The aim is the biaxial strain in the (0001) plane giving MgZn3O4 (P3m1) a volume per atom of 11.635 Å³, within 0.010 Å³, found by rigid-ion Morse calculations in LAMMPS. Values exist only at -2.4, -1.2, 0 and +1.2 %, with no intermediate settings.

The first run, at 0 %, gives 11.735 Å³. The result is too high, and because stretching a crystal usually gives it more volume, the correction points toward -1.2 %. The run there gives 11.639 Å³. This is within the tolerance of the target, and the search ends.